**Dependence of the mean nearest-neighbour distance of Ge (diamond) on the share of Ge replaced by C**

For Ge (diamond), the share of Ge replaced by C is varied until the calculated mean nearest-neighbour distance equals 2.52 Å within 0.05 Å. All runs use PBE in VASP 6.6.1. Calculations are available only at the settings 0, 25, 50, 75 and 100 %.

The first run, at 25 %, gives 2.19 Å. This is too low. A single run does not show which way the setting should move, so a second run is made at 50 %. It gives 1.99 Å.

Because the last step increased the distance to the target, the direction is reversed, and the run at 0 % gives 2.49 Å. Since this value is within the tolerance of the target value, no further runs are needed.